We look for an ionisation energy of 5.794 eV, within 0.070 eV, among 10 films that contain zinc. Each candidate is calculated in turn with r2SCAN in VASP. From previous calculations, the band gaps of the candidates are:

\begin{tabular}{lrrr}
\hline
candidate & crystal structure & film & band gap (eV) \\
\hline
Sr4MgZnN4(100) & Cmmm & 5.4 Å & 0.51 \\
ZnHgSe2(11-20) & P3m1 & 4.1 Å & 2.32 \\
LuZnCuAs2(11-20) & P3m1 & 6.0 Å & 0.46 \\
MgZn4SeS4(11-20) & R3m & 7.7 Å & 2.98 \\
ZnCd2TeSe2(11-20) & P3m1 & 4.4 Å & 2.39 \\
ZnAlSbTe(11-20) & R3m & 4.3 Å & 2.12 \\
MgZn3Cd2O6(10-10) & P31m & 10.2 Å & 1.50 \\
Zn2CdSeS2(11-20) & P3m1 & 7.9 Å & 2.36 \\
ZnCdO2(11-20) & P3m1 & 8.4 Å & 1.06 \\
ZnHgSeS(11-20) & R3m & 8.1 Å & 1.55 \\
\hline
\end{tabular}

To choose among the candidates, we use what earlier results show for films that contain zinc: a larger band gap mostly comes with a higher ionisation energy. Candidate 1 is LuZnCuAs2(11-20). The calculation gives 4.367 eV. Since the value lies below the target, we take MgZn3Cd2O6(10-10), whose band gap is larger at 1.50 eV. Its result is 5.858 eV. Since this lies within the tolerance, the search ends with this crystal.